The task is to pick out, from 9 crystals of space group I-4 that contain selenium, one with an effective electron mass of 0.12 mₑ within 0.01 mₑ. The candidates are calculated singly with PBEsol in GPAW 26.7.0. The table below collects the minimum direct gap of each candidate, taken from earlier calculations.

\begin{tabular}{lr}
\hline
candidate & minimum direct gap (eV) \\
\hline
CaAl2Se4 & 2.905 \\
MgAg2GeSe4 & 0.403 \\
LiIn2CuSe4 & 0.456 \\
LiIn2AuSe4 & 0.307 \\
Na2AlBSe4 & 2.549 \\
CaIn2Se4 & 1.708 \\
Al2CuAgSe4 & 0.896 \\
Li2AlInSe4 & 2.161 \\
CaGa2Se4 & 2.143 \\
\hline
\end{tabular}

We lean on earlier results for crystals of space group I-4 that contain selenium, in which a larger minimum direct gap mostly goes together with a larger effective electron mass.

The search opens with LiIn2CuSe4. Its effective electron mass is 0.08 mₑ. The result is below the target, so the next pick has a larger minimum direct gap. That is CaIn2Se4, with 1.708 eV, and it gives 0.19 mₑ. From the last two points, a straight line suggests a minimum direct gap of about 0.911 eV. We picked Al2CuAgSe4, the closest remaining candidate at 0.896 eV, and got 0.11 mₑ. So this is the crystal we were looking for, and the search ends after three runs.